Calculations with MACE-MPA-0 in MACE locate the biaxial strain in the (001) plane at which the density of Mg3ZnO4 (Cmmm) comes to 4.15 g/cm³, accepting a deviation of 0.01 g/cm³. We compute this quantity only at -1.2, 0, +1.2 and +2.4 %.

We start at 0 % and obtain 4.30 g/cm³. So far the value is too high. The known trend that stretching a crystal usually lowers its density points toward +1.2 %, and the run there produces 4.23 g/cm³.

From a linear estimate, the target lies at about +2.6 %. The nearest setting we can use is +2.4 %, and it yields 4.15 g/cm³. This result lies within the tolerance, and the search ends.